### Finding the strain along [010] under uniaxial stress that gives MgZnF4 (Cmmm) a target volume per atom

At which strain along [010] under uniaxial stress does the volume per atom of MgZnF4 (Cmmm) reach 10.800 Å³, within 0.010 Å³? We answer this with LDA calculations in GPAW. We can only run the calculation at the following settings: -1.6, -0.8, 0, +0.8 and +1.6 %.

We begin with -1.6 %, which gives 10.600 Å³. At this point the value is too low. Recall that stretching a crystal usually gives it more volume. Following this, we move to 0 %, which gives 10.700 Å³. Drawing a straight line through the last two points, we expect the target at about +1.60 %. At +1.6 %, the nearest setting we can use, the result is 10.803 Å³. That is within the tolerance, and the search ends here.

Here are the runs from this section once more, in the order in which they were done.

| strain (%) | volume per atom (Å³) |
|---|---|
| -1.6 | 10.600 |
| 0 | 10.700 |
| 1.6 | 10.803 |